What biaxial strain in the (0001) plane gives GeTe (R3m) the volume per atom we are after

To find the biaxial strain in the (0001) plane at which GeTe (R3m) has a volume per atom of 26.14 Å³ (within 0.06 Å³), I did a series of PBEsol runs with GPAW. I should mention that I'm limited to -2, -1, 0, +1 and +2 %, and runs at any other setting aren't possible.

The first run, at 0 %, gave 25.99 Å³.

Because stretching a crystal usually gives it more volume, a value that is too low tells you which side of the range to search. I therefore went to +1 % and got 26.27 Å³. So the search ends without a match. The target, 26.14 Å³, falls between the results for the neighbouring settings 0 % and +1 %, and neither is within the tolerance. The closest result is 26.27 Å³, for +1 %. On a straight line between the two, the target would be met at about +0.5 %.